### Selecting from crystals of three elements by mean nearest-neighbour distance

This brief records a search among 10 crystals of three elements for a mean nearest-neighbour distance of 3.1856 Å (tolerance 0.0300 Å). Each candidate is calculated in turn with VASP at the PBEsol level. The table below gives the known mean atomic mass for every candidate.

| candidate | structure | mean atomic mass (u) |
|---|---|---|
| Ta3SiGe5 | C2 | 103.79 |
| Cd3Se2S | R3 | 87.87 |
| HfCdBi2 | R-3m | 177.22 |
| SnPb4Se5 | I-4m2 | 134.24 |
| Al5BN6 | P31m | 19.15 |
| CuAuSn8 | C222 | 121.02 |
| ScAgSn | P-62m | 90.51 |
| In2Ag3Au3 | P-6m2 | 143.02 |
| RuWSi2 | Heusler | 85.27 |
| SrMg2N2 | P4mm | 32.85 |

Among crystals of three elements, a higher mean atomic mass has in earlier results mostly gone together with a larger mean nearest-neighbour distance. The search makes use of this tendency.

Calculation begins with In2Ag3Au3, which gives 2.9055 Å.

Since the value falls short of the target, the next candidate has a higher mean atomic mass. This is HfCdBi2 (177.22 u), which yields 3.1809 Å.

This is the crystal that was sought, and the search ends here.